Here we search for the biaxial strain in the (001) plane that gives BaCdAs2O7 (P-1) a mean nearest-neighbour distance of 1.8469 Å, with a tolerance of 0.0009 Å, by running PBEsol calculations in GPAW. Runs are available at -1.5, 0, +1.5 and +3 % and at no other settings.

A first calculation at 0 % yields 1.8407 Å.
A value that is too low can be corrected with some basic physics: stretching a crystal usually moves its atoms apart. So we move to +3 %. This gives 1.8526 Å.
Drawing a straight line through the last two results, we expect the target near +1.6 %. We run at +1.5 %, the closest setting we can use, and get 1.8471 Å.
That is within the tolerance, and no further runs are needed.